**Selecting among crystals with the rock-salt structure by shear modulus**

The task is to find which of 8 crystals with the rock-salt structure has a shear modulus of 130 GPa, within 6 GPa. The shear modulus is computed with PET-OMat-S+D3(BJ) in UPET, one candidate at a time. For each candidate we already have the mean nearest-neighbour distance from previous calculations, as listed here:

```
candidate  mean nearest-neighbour distance (Å)
BaTe                                    3.4975
ScN                                     2.2388
MgSe                                    2.7123
BaS                                     3.1945
AlN                                     2.0137
CsF                                     3.0244
BaO                                     2.7849
BaSe                                    3.3043
```

Earlier results for crystals with the rock-salt structure show that those with a larger mean nearest-neighbour distance mostly have a lower shear modulus. We use this to guide the choice of the next candidate. We start with MgSe. It gives 46 GPa. Too low. We move to a crystal with a smaller mean nearest-neighbour distance, namely AlN (2.0137 Å), which gives 213 GPa. The last two results, joined by a straight line, indicate a mean nearest-neighbour distance of about 2.3609 Å. The next candidate is therefore ScN, whose mean nearest-neighbour distance of 2.2388 Å is closest, and the calculation gives 162 GPa. Based on the results so far and the rule used to guide the search, the crystal we want should have a mean nearest-neighbour distance between 2.2388 Å and 2.7123 Å. None of the remaining untried candidates falls in that range. The closest result was that of ScN, at 162 GPa.